## Matching a given ionisation energy among films with (110) faces

The aim is to find which of 11 films with (110) faces has an ionisation energy of 4.118 eV, within 0.060 eV. The ionisation energy is calculated for one candidate at a time with LDA in GPAW. These calculations used structures relaxed in advance with HSE06. Earlier calculations give the following values of band gap for the candidates.

| candidate | crystal structure | film | band gap (eV) |
|---|---|---|---|
| Sr2SnO4(110) | Cmce | 13.0 Å | 2.4 |
| CdSn4Se5(110) | I4/m | 13.2 Å | 0.4 |
| Ba3ZnN2O(110) | P4/mmm | 14.4 Å | 0.2 |
| SiN2(110) | Pa-3 | 7.9 Å | 0.6 |
| Pb3TeSe2(110) | P2/m | 3.8 Å | 0.2 |
| AlWO4(110) | C2/m | 14.5 Å | 0.7 |
| Cu2SiS3(110) | Cmc2_1 | 16.3 Å | 1.4 |
| In2GeTe(110) | I-42d | 6.8 Å | 0.4 |
| Cs4TlCl5(110) | I4 | 7.6 Å | 3.8 |
| MgVO3(110) | Cmcm | 14.0 Å | 0.3 |
| Ga2GeTe(110) | I-42d | 8.4 Å | 0.6 |

Previous results for films with (110) faces show band gap and ionisation energy rising together in most cases, those with a larger band gap having a higher ionisation energy. This was used to direct the search.

For the first candidate, CdSn4Se5(110), the ionisation energy comes out as 4.514 eV.

The value exceeds the target. The next candidate therefore has a smaller band gap: Ba3ZnN2O(110), at 0.2 eV, which gives 2.704 eV.

The result lies below the target, so MgVO3(110), whose band gap is larger at 0.3 eV, is calculated next. It yields 4.118 eV.

As the result lies within the tolerance, the search ended with this crystal.